Our goal: tune the pressure until the density of W3MoSe8 (P-6m2) comes to 9.107 g/cm³, to within 0.050 g/cm³. Each run is a MACE-MPA-0+D3(BJ) calculation done in MACE. The settings we can run are 0, 2, 4 and 8 GPa, and those are the only ones available to us.

Starting at 0 GPa, we get 8.618 g/cm³. The result is too low. It helps to recall that pressure raises the density. Following that, we try 4 GPa, which gives 9.122 g/cm³. This result is close enough to the target of 9.107 g/cm³, which ends the search.